Task: among 15 crystals of space group Pmm2, find one with a formation energy of −1.5774 eV/atom, within 0.1000 eV/atom. I compute one candidate at a time, using PBE in Quantum ESPRESSO. The mean atomic mass is known in advance for all candidates:

```
candidate	mean atomic mass (u)
CuAgGeO3	49
Ti2V3Mo3	67
InNi6Bi	84
YSc6InN8	37
GeSn2C	81
MnFe2CoNi8	58
CaPbPI	101
NbPtIrW5	175
Sc6AlBiN8	39
Ca2MgCdF8	31
SrZr2SnO6	48
Fe2CoPt3Rh2	120
Ti3Mo5N8	46
Nb3MoCN3	54
Co2NiRh	70
```

Among crystals of space group Pmm2, a higher mean atomic mass has mostly gone with a higher formation energy in earlier results. This guides my choice.

First candidate: Fe2CoPt3Rh2. Result: −0.1548 eV/atom. The result is above the target, so the next pick has a lower mean atomic mass. That is Co2NiRh, with 70 u, and it gives 0.0209 eV/atom. The rule of thumb fails for Co2NiRh: its result moved away from the target. The mean atomic mass alone is not enough. I continue. The next candidate, Ca2MgCdF8, has a lower mean atomic mass of 31 u and gives −3.3745 eV/atom. A straight line through the last two results puts the target at a mean atomic mass of about 52 u. Of those left, Nb3MoCN3 comes nearest, at 54 u. It gives −0.7175 eV/atom. Too high. Moving to a lower mean atomic mass, the next choice is YSc6InN8 (37 u), which yields −1.5797 eV/atom. Done: YSc6InN8, with −1.5797 eV/atom.